Calculations with PBEsol in VASP 6.6.1 were run for Hg4TeSe3 (P-43m) to find the biaxial strain in the (001) plane giving a volume per atom of 30.50 Å³, within 0.02 Å³. Only the settings 0, +1, +2 and +3 % were accessible to the calculations.

At 0 %, the first calculation gave 30.38 Å³. Because stretching a crystal usually gives it more volume, a value that was too low pointed towards +2 %. The run at +2 % gave 30.64 Å³. A linear estimate from the last two runs put the target at about +0.9 %, so we ran at +1 %, the closest setting available. It gave 30.51 Å³. This was within the tolerance, and the search ended there.